# Search over biaxial strain in the (001) plane for a target volume per atom in Fe3Ni8Pt (Pmmm)

We search for the biaxial strain in the (001) plane at which the volume per atom of Fe3Ni8Pt (Pmmm) reaches 11.12 Å³ within 0.02 Å³, using EAM calculations in LAMMPS 22 Jul 2025. The available settings are limited to -3, -1.5, 0, +1.5 and +3 %.

The search begins at 0 %, which gives 11.23 Å³. The current value is too high. Since stretching a crystal usually gives it more volume, the next run uses -3 % and gives 11.00 Å³. From a straight line through the two most recent runs, the target lies at roughly -1.4 %. At -1.5 %, the closest available setting, we find 11.13 Å³. The result meets the target of 11.12 Å³ within the tolerance, so the search stops after three runs.

We summarize all of these runs in the table below, listed in the order in which they ran.

```
strain (%)  volume per atom (Å³)
0                          11.23
-3                         11.00
-1.5                       11.13
```